The aim is to find the biaxial strain in the (001) plane at which Si2Ge3SnN8 (Pm) has a mean nearest-neighbour distance of 1.822 Å, to within 0.001 Å. Calculations use CHGNet 0.3.0 in the chgnet package. Calculations can be done at -1.6, -0.8, 0, +0.8 and +1.6 % only.

The first run, at -1.6 %, gives 1.814 Å. The value so far is too low. Since stretching a crystal usually moves its atoms apart, the next setting is 0 %. It gives 1.819 Å. From a straight line through the last two points, the target lies at about +0.96 %. The run at +0.8 % gives 1.822 Å. That is close enough to 1.822 Å. No further runs are needed.